### The transverse speed of sound of crystals that contain copper and the search for a target value

Which of 11 crystals that contain copper has a transverse speed of sound of 2.090 km/s, within 0.080 km/s? This is found by calculations with MACE-MPA-0 in MACE, one candidate at a time.

Earlier work provides volume per atom for each candidate, as listed in the following table.

```
candidate    structure  volume per atom (Å³)
Co2NiCu             Cm                 11.20
Al2CuRu           P4mm                 13.42
CuSnO3            C2/m                 13.38
GaInCu2O4        P-3m1                 12.95
Al4CoCuO8        F-43m                  9.82
InCuAg2           P3m1                 18.27
Al3Cu4AgPt2         Cm                 15.09
Ni7Cu            Fm-3m                 11.02
CuSnO3          Pca2_1                 11.29
YCu3Au2O6         C2/m                 15.33
Co5Cu               Cm                 11.07
```

The choice is guided by earlier results for crystals that contain copper. In these, a larger volume per atom mostly went with a lower transverse speed of sound.

First, InCuAg2 is calculated. The result is 1.465 km/s. Too low a value is found. Next comes YCu3Au2O6, whose volume per atom is smaller, at 15.33 Å³. The result is 1.486 km/s. This is too low. So a crystal with a smaller volume per atom is taken next: Al2CuRu, with 13.42 Å³. It gives 3.513 km/s. A straight line through the last two results puts the target at a volume per atom of about 14.76 Å³. Of the crystals left, Al3Cu4AgPt2 comes nearest, with 15.09 Å³. It gives 2.082 km/s. The target of 2.090 km/s is met by this crystal. The search stops here.